To find which of 12 crystals that contain fluorine has a band gap of 1.125 eV within 0.100 eV, candidates are calculated one at a time with PBEsol+D3(BJ) in GPAW 26.7.0. Before these calculations, the structures were relaxed with a different method, PBE+D3(BJ). For each candidate, the mean atomic mass is already known:

```
candidate    structure  mean atomic mass (u)
CuSbCl2F2       Pmn2_1                    49
AuSbPF            P3m1                    92
InBiNF            P3m1                    89
K4SrSe2F2       P4/mmm                    49
AuBiNF            P3m1                   110
Rb4SrSe2F2      P4/mmm                    69
AgBiNF            P3m1                    87
BaSnF4          P4/nmm                    55
CuBiNF            P3m1                    76
LuAgPF             R3m                    83
Na4SrSe2F2      P4/mmm                    42
TeF4        P2_12_12_1                    41
```

Among crystals that contain fluorine, a higher mean atomic mass has mostly gone with a smaller band gap in earlier results, and the search uses this as a guide.

1. The search starts with CuBiNF, whose band gap comes out as 0.000 eV.
2. The value falls short of the target. Next is BaSnF4, which has a lower mean atomic mass (55 u), and it gives 3.432 eV.
3. Joining the last two results with a straight line points to a mean atomic mass of roughly 69 u. Of those left, Rb4SrSe2F2, at 69 u, is nearest. It gives 1.159 eV.

That matches the target of 1.125 eV, and the search stops with this crystal.